The question is which strain along [100] under uniaxial stress brings the uniaxial stress of ZnPd (P4/mmm) to −2.29 GPa, with a tolerance of 0.20 GPa. It is answered with MACE-MPA-0 calculations in MACE. No runs can be made at settings other than -2, -1, +1 and +2 %.

The search begins at −1 %, which gives −1.00 GPa.

So far the result is too high. It is known that more stretching needs more tensile stress. This points to −2 % as the next setting, and it gives −2.34 GPa.

The value falls inside the tolerance, which ends the search.

From interpolation between the calculated points, −2.29 GPa corresponds to roughly −1.96 %.